We want to know the pressure for which the lattice parameter a of KScTi2O6 (I-42m) comes to 5.34 Å within 0.01 Å. Calculations with CHGNet 0.3.0, carried out in the chgnet package, will tell us. You are limited to the settings 0, 3, 6 and 12 GPa, and no runs can be made at values in between.

We begin with a run at 0 GPa, which gives 5.38 Å. Since the value is too high and pressure usually shortens the lattice parameters, there is no need to test settings on the other side. The next run, at 6 GPa, produces 5.30 Å. A linear estimate from the last two runs puts the target at roughly 3.0 GPa. The nearest setting available is 3 GPa, which gives 5.34 Å. That is close enough to the target of 5.34 Å, and the search stops after three runs.